I looked for the biaxial strain in the (001) plane at which Ge2N2O (Cmc2_1) has a band gap of 2.47 eV, within 0.02 eV. The runs used PBE in CP2K. Keep in mind that the settings are limited to -1.6, -0.8, 0, +0.8 and +1.6 %.

I started at 0 %. That gave 2.51 eV. That was above the target, and one run can't show the direction. A second run at -0.8 % gave 2.59 eV. The result moved the wrong way. So the next run was at +0.8 %, on the other side. It gave 2.42 eV. Between 0 % and +0.8 % there is no other setting. The target of 2.47 eV is between their results, yet neither is within the tolerance. So I stop here. The closest is 0 %, at 2.51 eV. Interpolating gives about +0.36 %.

All runs are in the table below, first to last.

```
strain (%)  band gap (eV)
0                    2.51
-0.8                 2.59
0.8                  2.42
```